### Tuning the mean nearest-neighbour distance of CuSe (P6_3/mmc) by pressure

We searched for the pressure that brought the mean nearest-neighbour distance of CuSe (P6_3/mmc) to 2.354 Å, to within 0.003 Å, using PBEsol calculations in GPAW. Only a fixed set of settings was available for the simulations: 0, 3, 6 and 9 GPa.

The search began at 9 GPa, which gave 2.283 Å. The value so far was too low. Since pressure usually brings the atoms closer together, the next run used 3 GPa, which gave 2.325 Å. According to a linear estimate from the last two points, the target lay at about −1.1 GPa. The run at 0 GPa, the nearest setting, gave 2.352 Å. At 0 GPa, with 2.352 Å, the target of 2.354 Å was met. The search took three runs.

The following table gathers the runs described so far, from first to last.

```
pressure (GPa)  mean nearest-neighbour distance (Å)
9                                             2.283
3                                             2.325
0                                             2.352
```